The question addressed here was at which biaxial strain in the (0001) plane the density of ZrTi2WC4 (R-3m) would equal 7.842 g/cm³ to within 0.030 g/cm³. It was answered with r2SCAN calculations in VASP. The grid of settings comprised -3, -1.5, 0, +1.5 and +3 % only.

The search began at 0 %, where the value was 7.992 g/cm³. Because stretching a crystal usually lowers its density, and the result up to that point was too high, +3 % was chosen next. It gave 7.667 g/cm³. The straight line through the previous two runs crossed the target at about +1.4 %. At +1.5 %, the setting nearest to this, the value was 7.827 g/cm³. This lay close enough to the target of 7.842 g/cm³, and the search stopped after three runs.